The task is to find, among 8 films with (110) faces, a crystal whose ionisation energy is 8.363 eV to within 0.060 eV. The ionisation energy is computed with PBE+D3(BJ) in GPAW 26.7.0, one crystal after another. Before the calculations, all structures were relaxed with a different method, LDA.

Previous calculations have already given the band gap of all candidates, summarised below.

| candidate | crystal structure | film | band gap (eV) |
|---|---|---|---|
| Mg3Cd2O5(110) | – | 8 Å, Cd at the surface | 0.919 |
| SiO2(110) | C222_1 | 4.3 Å | 5.618 |
| BeSe(110) | zinc blende | 3.6 Å | 4.864 |
| Si2N2O(110) | Cmc2_1 | 18.7 Å | 3.790 |
| SiS2(110) | I-42d | 9.5 Å | 2.357 |
| MgO(110) | – | 8 Å, Mg at the surface | 2.837 |
| ZnSnP2(110) | I-42d | 7.9 Å | 0.652 |
| GaSb(110) | zinc blende | 8.6 Å | 0.573 |

Earlier results for films with (110) faces show that those with a larger band gap mostly have a higher ionisation energy. We use this to decide which candidate to try next.

The first candidate is ZnSnP2(110), and its ionisation energy comes out as 5.118 eV. As the value falls short of the target, the next candidate is chosen with a larger band gap. This is SiO2(110) (5.618 eV), which yields 8.334 eV. This crystal matches the target of 8.363 eV, and the search ends after two runs.